Searching crystals that contain silver for a given band gap

The search covers 11 crystals that contain silver. For each candidate, VASP calculates the band gap with HSE06. The target is 1.527 eV, with a tolerance of 0.100 eV. The crystal structures were relaxed beforehand with r2SCAN.

The table below gives the known mean atomic mass of each candidate.

```
candidate,structure,mean atomic mass (u)
Ga3AgAs2Te2,P-4m2,90.26
Al2GaAg3Se6,C2,76.76
CdAg2SiTe4,I-42m,108.33
ScTlAg2S4,I-4,74.16
AgNbO3,R-3,49.75
ScAgO2,R-3m,46.21
Cu5Ag3,P2/m,80.17
CuAg,Pmma,85.71
BeAg2SnSe4,I-4,82.42
CuAgGeS3,Cm,56.70
Ag2HgSnSe2S2,Amm2,94.64
```

Earlier results for crystals that contain silver show that those with a higher mean atomic mass mostly have a smaller band gap. This guides the choice of candidates.

1. The search starts with AgNbO3. The result is 3.871 eV.
2. This result is too high. The next candidate therefore has a higher mean atomic mass. It is CuAg, with a mean atomic mass of 85.71 u. Its result is 0.000 eV.
3. Fitting a straight line to the last two results gives a mean atomic mass of about 71.52 u. Of the candidates left, ScTlAg2S4 is closest, with 74.16 u. It yields 1.880 eV.
4. From the two latest results, a linear estimate puts the target at a mean atomic mass of 76.33 u. The next candidate is Al2GaAg3Se6, whose mean atomic mass is 76.76 u. The calculation gives 1.495 eV.

The target of 1.527 eV is met by this crystal. The search stops after four runs.